The search for a specified mean nearest-neighbour distance among crystals with the rock-salt structure

The task is to find, among 9 crystals with the rock-salt structure, a crystal whose mean nearest-neighbour distance is 3.00 Å, with a tolerance of 0.02 Å. Each candidate is calculated in turn using PET-MAD-S 1.6 in UPET. For each candidate we already know the mean atomic mass, as listed below.

```
candidate  mean atomic mass (u)
CsF                          76
VN                           32
SrO                          52
ScAs                         60
RbF                          52
SrSe                         83
NaH                          12
GaSe                         74
ZnSe                         72
```

Since earlier results for crystals with the rock-salt structure show the mean nearest-neighbour distance mostly to be larger when the mean atomic mass is higher, the candidates are chosen with this in mind.

First, SrSe is calculated, giving 3.14 Å. As the result lies above the target, the next choice is ZnSe, with a lower mean atomic mass of 72 u. It gives 2.66 Å. Assuming a straight line through the last two results gives an estimated mean atomic mass of 80 u. Of the candidates still open, CsF, with 76 u, is closest. It gives 3.01 Å. This crystal is therefore the one we were looking for, and no further candidates need checking.